The biaxial strain in the (001) plane at which MgSnO2 (P2_1/m) has the wanted volume per atom

Goal: find the biaxial strain in the (001) plane at which MgSnO2 (P2_1/m) has a volume per atom of 15.884 Å³ (±0.020 Å³). All runs used PBE+D3(BJ) in SIESTA. Runs are only available at -1.5, -1, -0.5 and 0 %.

Starting at 0 %: 16.092 Å³.

So far the result is too high. Because stretching a crystal usually gives it more volume, the setting moves to -1 %, which gives 15.870 Å³. Close enough to 15.884 Å³, so that ends the search after two runs.